Calculations with PBEsol, performed in VASP, are used to find the pressure that brings the bulk modulus of Al (fcc) to 82 GPa within 2 GPa. The set of settings for which runs are possible is limited to 0, 3, 6 and 12 GPa.

At 3 GPa, a value of 97 GPa is obtained. A second run is required because the first value lies above the target and a single point does not indicate the direction. At 6 GPa, 109 GPa is obtained. A straight line through the last two results reaches the target at about −0.8 GPa. The nearest available setting, 0 GPa, gives 83 GPa. Since the deviation from 82 GPa is within the tolerance, this setting was accepted and the search was terminated after three runs.